The search runs over 10 crystals of four elements. The target effective electron mass is 0.38 mₑ, within 0.05 mₑ. One candidate at a time gets an mBJ calculation in VASP. The atoms were not relaxed in these runs. That step had been done before, with PBE.

First, the known values. Earlier calculations give each candidate's band gap, as listed here.

| candidate | structure | band gap (eV) |
|---|---|---|
| RbLiTa2O6 | R3m | 3.927 |
| Cd5TeSe2S2 | I-4m2 | 1.673 |
| Ge2BiSbSe5 | Cm | 0.510 |
| YGaInN3 | I4mm | 1.036 |
| LuAl2BiO6 | R3 | 3.992 |
| SrZr2PbO6 | Pmm2 | 4.298 |
| Sc2SiGeO7 | Cm | 5.713 |
| ZnHgTeSe | P3m1 | 0.662 |
| Na4SeSO8 | F222 | 6.552 |
| AlGaIn6N8 | Cm | 1.174 |

We can lean on earlier results for crystals of four elements. In those, the effective electron mass is mostly larger where the band gap is larger. So we pick candidates with that in mind. The search begins with Na4SeSO8. Its effective electron mass is 1.50 mₑ. That is too high. So we want a crystal whose band gap is smaller. We take RbLiTa2O6, with a band gap of 3.927 eV. It gives 0.85 mₑ. The last two results define a straight line. That line reaches the target near a band gap of 2.029 eV. So we take Cd5TeSe2S2, at 1.673 eV, and get 0.19 mₑ. Here is where the search ends. The results so far, together with the rule we searched by, put the wanted crystal at a band gap between 1.673 eV and 3.927 eV. None of the untried candidates falls in that window. The closest we got was Cd5TeSe2S2, at 0.19 mₑ. That took three runs in total.